We look for the biaxial strain in the (001) plane at which BaSrNb2O6 (P4/mmm) has a volume per atom of 13.766 Å³, within 0.020 Å³. The runs use MACE-MPA-0 in MACE. Only the following settings are available for calculation: -2.25, -1.5, -0.75 and 0 %.

The first run, at 0 %, gives 13.926 Å³.

The value so far is too high. Since stretching a crystal usually gives it more volume, the next run uses -0.75 %. It gives 13.779 Å³. The tolerance is met, so no further run is needed.